The volume per atom of In6As5P (Cm) was calculated with MACE 0.3.16 at the MACE-MPA-0 level for several values of the biaxial strain in the (100) plane, until a value of 28.82 Å³ was reached within 0.05 Å³. The available settings are restricted to -4.5, -3, -1.5 and 0 %.

The search was started at 0 %, where 29.15 Å³ was found. The value obtained so far was too high. Since stretching a crystal usually gives it more volume, the search moved to -1.5 %, which gave 28.83 Å³. Agreement within the tolerance was thereby reached after two runs, and the search was ended.